## Minimum direct gap of ZrSiO4 (R-3m) as a function of pressure

For ZrSiO4 (R-3m), we look for the pressure that gives a minimum direct gap of 3.803 eV within 0.020 eV. The minimum direct gap is calculated with PBE, using VASP 6.6.1. The available settings are 0, 2, 4 and 6 GPa. Values between them cannot be run.

Starting at 2 GPa, the calculation gives 3.850 eV. This is too high. One run does not show which direction to go, so a second run is made at 0 GPa. It gives 3.938 eV. A linear estimate from the last two runs puts the target near 3.1 GPa. We use the closest available setting, 4 GPa. It gives 3.762 eV. The search ends without a match. The target of 3.803 eV lies between the results for the neighbouring settings 2 GPa and 4 GPa, but neither result is within the tolerance. The closer of the two is 4 GPa, with 3.762 eV. A straight line between the two results reaches the target at about 3.1 GPa.